To determine the biaxial strain in the plane normal to [001] at which TiO2 (anatase) attains a shortest interatomic distance of 1.928 Å, within 0.001 Å, a series of LDA calculations was carried out in the unnamed code. Only the settings 0, +0.6, +1.2 and +1.8 % can be examined, as the runs are restricted to these values.

The first calculation, at 0 %, gives 1.912 Å. It is known that stretching a crystal usually moves its atoms apart. As the result so far was too low, the search continued with +0.6 %, yielding 1.919 Å. The straight line connecting the two latest results crosses the target at about +1.37 %, and the nearest available choice, +1.2 %, gives 1.928 Å. This is close enough to the target of 1.928 Å, and the search ended after three runs.

The following table gathers all of the runs described above, arranged in the order in which they were made.

```
strain (%)  shortest distance (Å)
0                           1.912
0.6                         1.919
1.2                         1.928
```